## Searching among crystals that contain carbon for a given electronic permittivity

The task: find which of 11 crystals that contain carbon reaches an electronic permittivity of 2.8, within 0.2, calculating one candidate at a time with r2SCAN in the unnamed plane-wave code.

The band gap of the candidates, taken from earlier calculations, is listed below.

| candidate | band gap (eV) |
|---|---|
| BaC2 (C2/m) | 2.441 |
| Al4SeC2S (I-4) | 1.874 |
| NaLi2C3 (Imm2) | 3.740 |
| YGaCO (P6_3mc) | 1.946 |
| YAlCO (P6_3mc) | 1.675 |
| CuAg2Se2C3SN3 (Cm) | 2.158 |
| NaC (Immm) | 3.788 |
| CuBC4N4 (P-43m) | 3.455 |
| HfSiC2 (P6_3mc) | 1.360 |
| Y2CN2O2 (P-3m1) | 4.372 |
| K4GeCS6 (P-62m) | 1.871 |

For crystals that contain carbon, earlier results link a larger band gap to lower values of electronic permittivity in most cases, which guides the choice of candidate.

The search starts with YGaCO: 7.2. This is above the target. A candidate with a larger band gap should help, and NaLi2C3 has one, at 3.740 eV. Its result is 2.8. Being close enough to 2.8, this crystal ends the search.